### Searching crystals that contain manganese for a wanted Fermi velocity

Among 9 crystals that contain manganese, we want one whose Fermi velocity comes to 3.7 ×10⁵ m/s, within 0.1 ×10⁵ m/s. The calculations use RPBE in SIESTA, one candidate at a time. Keep in mind that the structures were first relaxed with PBEsol, and only then were the values calculated with another method.

Here is the mean atomic mass of each candidate, which is already known:

| candidate | structure | mean atomic mass (u) |
|---|---|---|
| MnSnBiN | P3m1 | 99.2 |
| Mn2CdSi | P4/mmm | 62.6 |
| MnS | NiAs type | 43.5 |
| MnFe2Si | Heusler | 48.7 |
| MnAlFeCo | F-43m | 49.2 |
| Mn2AlCu | Pmmm | 50.1 |
| VMn2 | CdI2 type | 53.6 |
| Mn2CoNi | P2/m | 56.9 |
| MnSnPN | P3m1 | 54.7 |

For crystals that contain manganese, a higher mean atomic mass mostly goes with a higher Fermi velocity, as earlier results show. That helps us decide which candidate to try.

Our first candidate, Mn2CoNi, gives 2.5 ×10⁵ m/s. We are below the target, which points to a higher mean atomic mass. The next candidate is Mn2CdSi, with a mean atomic mass of 62.6 u, and it gives 3.8 ×10⁵ m/s. This crystal meets the target of 3.7 ×10⁵ m/s, so no more candidates need to be checked. In total the search took two runs.